We now ask at which strain along [001] under uniaxial stress the volume per atom of TiSi (Pnma) reaches 14.91 Å³, to within 0.01 Å³, and we answer this with calculations using MACE-MPA-0 in MACE. We should keep in mind that runs are possible only at 0, +0.8, +1.6 and +2.4 %.

At 0 %, the first calculation gives a value of 14.72 Å³. We know that stretching a crystal usually gives it more volume. With the current value too low, this points us toward +1.6 %, and the run there gives 14.85 Å³. By a linear estimate from the last two runs, the target should lie at about +2.34 %. The run at +2.4 %, the nearest setting available, gives 14.91 Å³. That falls within the tolerance, so no further runs are needed, and the search is complete after three runs.

It is helpful to see the whole sequence at once, so the table below gives each run described above in the order in which it was carried out.

| strain (%) | volume per atom (Å³) |
|---|---|
| 0 | 14.72 |
| 1.6 | 14.85 |
| 2.4 | 14.91 |